The task: find, among 12 gallium-doped crystals that contain germanium, a crystal whose substitution energy is 0.28 eV within 0.04 eV. We run LDA in CP2K, one candidate at a time.

Earlier calculations give the change in volume per atom of each candidate. The table below lists them.

\begin{tabular}{lrrr}
\hline
candidate & crystal structure & defect & change in volume (\%) \\
\hline
SiGe5 & C2/m & Ga-doped, cell of 24 atoms & 0.169 \\
SiGeO4 & Cmmm & Ga-doped, cell of 24 atoms & 3.590 \\
Ge4SnC & P3m1 & Ga-doped, cell of 24 atoms & -2.562 \\
Si5Ge3 & P3m1 & Ga-doped, cell of 32 atoms & 0.305 \\
Si7Ge & P2\_1/m & Ga-doped, cell of 32 atoms & 0.427 \\
GeBiSbTe4 & R3m & Ga-doped, cell of 28 atoms & -0.524 \\
Ge & diamond & Ga-doped, cell of 32 atoms & 0.137 \\
Ge2As2Te5 & P-3m1 & Ga-doped, cell of 36 atoms & -1.012 \\
GeSn & zinc blende & Ga-doped, cell of 32 atoms & -1.408 \\
Ge6Te5S & P1 & Ga-doped, cell of 24 atoms & -1.351 \\
GeSb2Te4 & R-3m & Ga-doped, cell of 28 atoms & -0.331 \\
GeSb2Te2Se2 & R3m & Ga-doped, cell of 28 atoms & -0.517 \\
\hline
\end{tabular}

For gallium-doped crystals that contain germanium, earlier results point to a pattern: when the change in volume per atom is larger, the substitution energy is mostly higher as well. We choose candidates with that in mind. For Ga-doped GeSn, the first candidate, the substitution energy is -0.03 eV. The result falls short, so we pick Ga-doped Ge2As2Te5, whose change in volume per atom is larger at -1.012 %. We get -0.35 eV. The result for Ga-doped Ge2As2Te5 moved away from the target, against the rule of thumb, so change in volume per atom is not all that counts. We continue. Since that is too low, we choose Ga-doped GeSb2Te4, with a larger change in volume per atom of -0.331 %, and obtain -0.34 eV. Too low, which points to a larger change in volume per atom. Ga-doped Si5Ge3, at 0.305 %, gives 0.25 eV. So this crystal is the one we were looking for.